# Which biaxial strain in the (10-10) plane gives Ti4ZnGeC2 (P-6m2) the wanted mean nearest-neighbour distance

This entry records a search over biaxial strain in the (10-10) plane for Ti4ZnGeC2 (P-6m2). The target is a mean nearest-neighbour distance of 2.2774 Å, within 0.0008 Å, and each run is a PET-MAD-S 1.6 calculation in UPET. The available runs cover -1, 0, +1 and +2 % and nothing in between.

I start at 0 % and get 2.2749 Å. At this point the value was too low, and it is known that stretching a crystal usually moves its atoms apart. Following that, I tried +1 %, which gave 2.2771 Å. This result meets the target within the tolerance, and two runs were enough.